Which biaxial strain in the (010) plane gives NiPtSiGe (Pm) a strain normal to the plane of 1.4 %? The tolerance is 0.3 %. Runs with PET-OMat-S in UPET settle this. Only the settings -2, -1, +1 and +2 % are available for runs.

A first calculation at −2 % yields 2.6 %. The result up to now is too high. The relevant fact is that a crystal that is stretched in a plane usually gets thinner across it. This points toward +1 %. At +1 % the value is −1.3 %. The last two runs define a straight line. It meets the target at about −1.1 %. At −1 %, the nearest setting, the value is 1.3 %. This lies within the tolerance, and the search ends.

All runs described above appear in the following table. They are given in the order of execution.

| strain (%) | normal strain (%) |
|---|---|
| −2 | 2.6 |
| 1 | −1.3 |
| −1 | 1.3 |